The question is which biaxial strain in the (100) plane brings the in-plane stress of GaIn3As3P (Pm) to 0.99 GPa, within 0.20 GPa. It is answered with PBEsol in VASP 6.6.1. Values are available at -2.4, -1.2, +1.2 and +2.4 %. Other settings have no entries.

Run 1 is at +2.4 %. The result is 1.83 GPa. The current value is too high. The next setting is +1.2 %, because more stretching needs more tensile stress. The result is 0.94 GPa. This matches the target of 0.99 GPa within the tolerance. The search stops after two runs.